Calculations with PET-OMat-S in UPET 0.3.1 determine the lattice parameter c of 15 crystals of space group P31m that contain phosphorus, one at a time, until one comes to 6.89 Å, within 0.06 Å. For each candidate, the mean atomic mass is known in advance:

| candidate | mean atomic mass (u) |
|---|---|
| Al5GaP2N4 | 26.88 |
| Ca3Zn6Bi2As3P | 79.08 |
| Al3B3SbP2N3 | 28.26 |
| Al6AsP2N3 | 28.40 |
| Al3Ga3As2PN3 | 42.75 |
| GaIn5As3P3 | 80.13 |
| Ga6Sb3As2P | 80.37 |
| Al3GaB2P6 | 29.84 |
| GaB5P6 | 25.80 |
| Al6As5P | 47.29 |
| AlGa5P6 | 46.79 |
| Ca3Zn6BiAs3P2 | 67.21 |
| Al3In3Sb2AsP3 | 69.73 |
| Al3In3SbAs2P3 | 65.83 |
| AlIn3B2Sb3P3 | 70.94 |

Earlier results for crystals of space group P31m that contain phosphorus show that those with a higher mean atomic mass mostly have a larger lattice parameter c. This trend guided the choice of candidates.

1. A first calculation for Ca3Zn6Bi2As3P yields 7.19 Å.
2. The target lies below this value, so Al3In3Sb2AsP3, at a lower mean atomic mass of 69.73 u, is calculated next: 7.02 Å.
3. A straight line through the last two results puts the target at a mean atomic mass of about 62.58 u. Al3In3SbAs2P3 comes nearest among those left, at 65.83 u, and gives 6.90 Å.

The crystal matches the target of 6.89 Å. The search ends after three runs.